Which pressure puts the density of La2V2O9 (C2/m) at 5.380 g/cm³, allowing 0.020 g/cm³ either way? Runs with PBEsol in VASP 6.6.1 provide the answer. Runs were possible at a fixed set of values, namely 0, 2.5, 5, 7.5 and 10 GPa.

A first run at 0 GPa returns 5.122 g/cm³. The value stands too low at this point. Because pressure raises the density, the right move is clear. The search goes to 2.5 GPa. There it finds 5.214 g/cm³.

Following a straight line through the last two points leads to about 7.0 GPa. The nearest setting on offer is 7.5 GPa, and it yields 5.394 g/cm³. That is within the tolerance, so the search ends here.